Which of 10 crystals that contain yttrium has a longitudinal speed of sound of 5.667 km/s within 0.100 km/s? Candidates are calculated one at a time with MACE-MPA-0 in MACE.

The mean atomic mass of each candidate is already known and is listed below.

```
candidate    structure  mean atomic mass (u)
Lu3Y3Ta2O14         C2                 62.61
Y2Sc2O          P4/mmm                 56.74
YSc2Al2P5          R3m                 38.77
Y2O3              Pnma                 45.16
Y2HfGeO7            Cm                 49.18
Y2TaNbO8            P2                 48.30
Y2BiSbO7          Imma                 56.41
YScIn2N4          Imma                 52.44
SmY          NiAs type                119.63
Y2Mn2AlSb         Amm2                 72.74
```

Within crystals that contain yttrium, earlier results link a higher mean atomic mass to a lower longitudinal speed of sound in most cases. The selection relies on this.

First run: Y2Mn2AlSb, giving 4.192 km/s. The result is below the target, so the next candidate has a lower mean atomic mass: YSc2Al2P5, at 38.77 u. It gives 6.766 km/s. From a straight line through the two latest results, the target corresponds to a mean atomic mass of about 53.27 u. The next candidate is YScIn2N4, at 52.44 u, with a result of 6.615 km/s. The result is above the target, so the next candidate has a higher mean atomic mass: Lu3Y3Ta2O14, at 62.61 u. It gives 5.660 km/s. This is the crystal sought, and the search ends.